## Screening crystals with the wurtzite structure by lattice parameter c

The task is to find which of 14 crystals with the wurtzite structure has a lattice parameter c of 5.2050 Å, to within 0.1000 Å. We work through the candidates one by one. The calculations use PBE in VASP.

The following table lists the mean atomic mass of the candidates, which is already known.

| candidate | mean atomic mass (u) |
|---|---|
| WP | 107.41 |
| NbP | 61.94 |
| GaN | 41.87 |
| CdSe | 95.69 |
| MnO | 35.47 |
| HfS | 105.28 |
| CuF | 41.27 |
| PdSe | 92.70 |
| PdS | 69.24 |
| BP | 20.89 |
| MoN | 54.98 |
| CuSe | 71.26 |
| InBi | 161.90 |
| AlP | 28.98 |

The choice was guided by earlier results for crystals with the wurtzite structure. In that group, those with a higher mean atomic mass mostly have a larger lattice parameter c. The first candidate is PdSe. Its lattice parameter c comes out as 7.1940 Å. The result is above the target. The next candidate should have a lower mean atomic mass. We choose BP, at 20.89 u. It gives 5.3029 Å. That matches the target of 5.2050 Å within the tolerance. The search ends with this crystal.